For PbO (single layer), the strain along a shortest lattice vector under uniaxial stress is varied until the mean nearest-neighbour distance equals 2.306 Å within 0.001 Å. Each run is a PBEsol calculation in GPAW. Calculations can be carried out for 0, +0.5, +1 and +2 % only, and at no other setting.

The search starts at 0 %, which gives 2.312 Å. First run at an extreme setting: value too high. Remaining settings are all on one side. Next run: +0.5 %, result 2.309 Å. The last two runs, joined by a straight line, give an estimate of about +1.00 %. The next run is at +1 %, the nearest setting available, and gives 2.306 Å. The target of 2.306 Å is met within tolerance, and the search stops here.